## Selecting from crystals that contain silicon by target elastic constant C11

Target: an elastic constant C11 of 275.2 GPa, within 9.0 GPa, among 13 crystals that contain silicon. Each candidate is calculated in turn using MACE-MPA-0 in MACE.

Earlier calculations supply the volume per atom for the candidates, tabulated here.

```
candidate	structure	volume per atom (Å³)
Fe2SiGe	P-6m2	13.5
SiPbB2O6	R-3	10.6
Co5Pt3SiGe3	P3m1	13.3
SiGeO4	F-43m	19.2
Ni2Pt2RuSi4	P3m1	14.9
Ta2NbSiC2	P-3m1	13.3
WMoSi4	P4/nmm	13.5
TiCo6Si3Ge3	P3m1	12.5
Si7Sn5	P3m1	26.3
FeCo2Si	Heusler	11.1
MgAg2SiSe4	I-4	25.9
Co2PtSi6	P-3m1	14.1
Mg4Si3SnN8	P3m1	12.0
```

Earlier results for crystals that contain silicon show that those with a larger volume per atom mostly have a lower elastic constant C11, which guides the choice. A first calculation, for Si7Sn5, gives 100.5 GPa. The last result is too low, so a crystal with a smaller volume per atom comes next: SiGeO4, at 19.2 Å³. It gives 158.3 GPa. Below target. Next is Co2PtSi6, whose volume per atom is smaller, at 14.1 Å³. It returns 245.6 GPa. By a linear estimate, the target corresponds to a volume per atom of about 12.4 Å³. Of the remaining candidates, TiCo6Si3Ge3 is closest at 12.5 Å³. Its result is 293.0 GPa. That is too high. The next candidate has a larger volume per atom: Co5Pt3SiGe3 (13.3 Å³), which gives 272.3 GPa. The result is close enough to the target, and the search among crystals stops here.